This part concerns Sn4PbS5 (I4/mmm). Using PBEsol calculations in Quantum ESPRESSO, I search for the biaxial strain in the (001) plane at which its volume per atom is 23.703 Å³, give or take 0.050 Å³. For this question I am limited to the settings -0.8, 0, +0.8 and +1.6 %, and I cannot place runs between them.

I started at 0 %, which gives 24.050 Å³. The value so far was too high. Since stretching a crystal usually gives it more volume, I moved to -0.8 %, on the side this points to, and obtained 23.706 Å³. With that, the target of 23.703 Å³ is met within the tolerance, after two runs in total.